Which pressure brings the shortest interatomic distance of PbS (rock salt) to 2.968 Å, give or take 0.004 Å? The calculations below, done with PBEsol in the unnamed code, settle it. As for the grid, it covers -1, 0, 0.3 and 5 GPa and nothing in between, since no other settings could be run.

Starting at 5 GPa, the result is 2.882 Å. Given that pressure usually brings the atoms closer together and that the result is too low, 0 GPa is next. That run returned 2.952 Å. From a linear estimate through the last two runs, the target should be near -1.14 GPa. The closest available setting, -1 GPa, gives 2.969 Å. Close enough: the result is within tolerance, and three runs were needed in total.